To find out at which strain along [100] under uniaxial stress the transverse strain of RbLiSe (P4/nmm) equals −0.6 % within 0.1 %, a series of PBEsol runs was made in VASP 6.6.1. We only have calculations at -2.4, -1.2, +1.2 and +2.4 %, so those are the settings to choose from.

Starting at −1.2 %, we get 0.3 %. The value so far is too high. Since a crystal that is stretched in one direction usually shrinks across it, the next setting to try is +1.2 %, which gives −0.3 %. A straight line through the last two runs reaches the target at about +2.4 %. The nearest available setting is +2.4 %, which gives −0.6 %. This lands within the tolerance around the target of −0.6 %, so no further runs are needed.